**Which of the crystals that contain cadmium has the wanted formation energy**

Aim: among 14 crystals that contain cadmium, find one with a formation energy of −0.3999 eV/atom, within 0.0600 eV/atom. Candidates are calculated one by one with PBEsol in Quantum ESPRESSO.

From earlier calculations, the candidates have the following values of mean nearest-neighbour distance.

```
candidate    structure  mean nearest-neighbour distance (Å)
MgCdHgS3          P3m1                               2.4905
Cd2HgSe2S         Imm2                               2.5897
Zn2CdS3           Imm2                               2.3497
Cd2SbCl            R3m                               2.7452
CdHg4Te5         I-4m2                               2.8237
LaScCdO4          I4mm                               2.0279
Cd2Hg2SO3       P4/mmm                               2.2975
MgCd3Se2S2          Cm                               2.5294
Cd2CuAuSi2        F222                               2.6523
CdCu2GeSe4         I-4                               2.4140
ZnCd3Te2Se2         Pm                               2.5907
Zn2CdO3         I4/mmm                               2.1004
ZnCdGe2O6           R3                               1.9300
MgCd3Ag4         Im-3m                               2.8574
```

Earlier results for crystals that contain cadmium show that those with a larger mean nearest-neighbour distance mostly have a higher formation energy. This guides the choice here, though the rule is drawn from crystals that contain cadmium only.

Starting with MgCdHgS3, the result is −0.7379 eV/atom.

Since the value is too low, Cd2CuAuSi2 is chosen for its larger mean nearest-neighbour distance of 2.6523 Å. Its result is 0.1574 eV/atom.

Joining the last two points with a straight line gives a mean nearest-neighbour distance near 2.5516 Å. MgCd3Se2S2, with 2.5294 Å, is nearest among the rest and gives −0.7593 eV/atom.

On a linear estimate the target needs a mean nearest-neighbour distance of about 2.5776 Å. Among the remaining candidates, Cd2HgSe2S is closest at 2.5897 Å. Its result is −0.4381 eV/atom.

This is the crystal in question, and the search ends.